Sought: the strain along [100] under uniaxial stress at which Al8SiCS2N4 (Amm2) has a mean nearest-neighbour distance of 2.0085 Å, within 0.0010 Å. Calculations with MACE-MPA-0 in MACE. Runs are possible only at -4.5, -3, -1.5 and 0 %.

Run 1 at 0 %: 2.0167 Å. -1.5 % comes next, because the value is too high and stretching a crystal usually moves its atoms apart. It yields 2.0140 Å.

By a straight line through the last two runs, the target lies at about -4.6 %. Run at -4.5 %, the nearest available: 2.0062 Å. The last two runs, joined by a straight line, put the target near -3.6 %. At -3 %, the closest setting available: 2.0113 Å. No setting meets the target of 2.0085 Å. The neighbouring settings -4.5 % and -3 % bracket it, but neither is within tolerance. Closest is -4.5 % with 2.0062 Å. A linear interpolation reaches the target at about -3.8 %.